Target: electron affinity of 4.04 eV for WMoSe4 (single layer), within 0.03 eV. Setting to vary: biaxial strain in its plane. Calculations with PBEsol in GPAW. The available settings are 0, +1, +2 and +3 %. Nothing in between can be run.

First run at +2 %: 3.96 eV. Under the target. A second setting is needed, 0 %. Result is 3.71 eV. From a straight line through the last two results: about +2.6 %. Nearest setting, +3 %, gives 4.10 eV. There is no setting that works. +2 % gives a result on one side of 4.04 eV, +3 % on the other. Both are outside the tolerance. We keep +3 %, with 4.10 eV, as the closest. Between the two, a straight line reaches the target at about +2.6 %.